For TiSiGe (F222), the task is to tune the strain along [001] under uniaxial stress until the density is 5.477 g/cm³ to within 0.004 g/cm³. The calculations were done with PET-OMat-S in UPET 0.3.1. We can only run at -3, -2, -1 and 0 %, which means the closest match among those is the best we can report.

The first run, at 0 %, gives 5.423 g/cm³. As the value is too low and stretching a crystal usually lowers its density, the search shifts to -2 %. That run gave 5.478 g/cm³. Good enough, as it's inside the tolerance, and the search ends there. Interpolated between the runs, the setting for exactly 5.477 g/cm³ is about -1.96 %.